The aim is to find, among 9 crystals that contain tantalum, one whose formation energy is -2.92 eV/atom within 0.10 eV/atom. Candidates are done one at a time, with r2SCAN in VASP.

Earlier calculations provide the mean nearest-neighbour distance of every candidate. The table shows them.

```
candidate  structure  mean nearest-neighbour distance (Å)
TaMoAs4         P2/m                                 2.58
TaWMo4          Cmme                                 2.72
TaNb3Si8        C222                                 2.54
Ta3VO10           Pm                                 1.85
TaNb2VO8        Cmm2                                 2.00
Ta4PtSnC4       P3m1                                 2.15
Ta3Pt4        I4/mmm                                 2.72
TaNb2V3N6       Amm2                                 2.11
Ba2TaSbO6     P4/mmm                                 2.23
```

Earlier results for crystals that contain tantalum show that a larger mean nearest-neighbour distance mostly goes with a higher formation energy. This guides the choice among the candidates.

The first calculation, for Ba2TaSbO6, gives -2.71 eV/atom. This is above the target. A candidate with a smaller mean nearest-neighbour distance is needed, and Ta4PtSnC4 (2.15 Å) is chosen. It gives 0.00 eV/atom. Ta4PtSnC4 moved the result the wrong way despite its mean nearest-neighbour distance. The mean nearest-neighbour distance does not decide everything. The search continues. With the value too high, Ta3VO10 follows, having a smaller mean nearest-neighbour distance of 1.85 Å. It gives -2.93 eV/atom. This is the crystal that was sought. The search ends.